Calculations with PBE, run in GPAW 26.7.0, are used to find the strain along [110] under uniaxial stress at which Li3AgBrCl3 (I4mm) has a mean nearest-neighbour distance of 2.5338 Å to within 0.0010 Å. Runs can be performed only at -2, -1, 0, +1 and +2 %.

First run: 2.5202 Å at 0 %. So far the value is too low. It is known that stretching a crystal usually moves its atoms apart. Accordingly, +1 % is tried next and gives 2.5260 Å. By a linear estimate the target lies at about +2.3 %. The nearest setting is +2 %, and it returns 2.5339 Å. That meets the target of 2.5338 Å within the tolerance, and the search stops after three runs.